The question is at which biaxial strain in the (001) plane the density of Ge2SnO6 (C2) reaches 4.264 g/cm³, within 0.010 g/cm³. I answered it with PBE calculations in SIESTA. The settings available are -2.4, -1.2, 0, +1.2 and +2.4 %. No other values can be run.

The first run, at +1.2 %, gives 4.339 g/cm³.
At this point the result is too high. The physics helps here: stretching a crystal usually lowers its density. So +2.4 % is the sensible next step, and it returns 4.267 g/cm³.
+2.4 % is the answer, with 4.267 g/cm³, reached in two runs.